We looked among 14 crystals of space group Cmmm for one whose formation energy came to -0.392 eV/atom, within 0.060 eV/atom, calculating one candidate after another with PBEsol in VASP. Below are the candidates together with their mean nearest-neighbour distance, as found in earlier calculations.

| candidate | mean nearest-neighbour distance (Å) |
|---|---|
| Zn4Ni3Ag | 2.510 |
| MgPt3O6 | 2.009 |
| TiAl2 | 2.711 |
| MoTe2O9 | 1.900 |
| SrCu2O3 | 2.011 |
| Ga3Ni5 | 2.435 |
| YInN2 | 2.341 |
| VCdO3 | 1.885 |
| Co5W2Mo | 2.533 |
| TiNbS4 | 2.378 |
| AgIr | 2.703 |
| AlAu | 2.648 |
| Sn3PbS8 | 2.531 |
| Ag9AuBi2 | 2.887 |

For crystals of space group Cmmm, earlier results suggested that a larger mean nearest-neighbour distance usually meant a higher formation energy, so the search followed that lead.

The search began with VCdO3, which gave -1.589 eV/atom. Too low, and the search moved to a larger mean nearest-neighbour distance, choosing Zn4Ni3Ag (2.510 Å), which gave -0.200 eV/atom. According to a linear estimate, the target corresponded to a mean nearest-neighbour distance of about 2.424 Å. The best match left was Ga3Ni5, at 2.435 Å, giving -0.421 eV/atom. With that result, the search had found its crystal after three runs.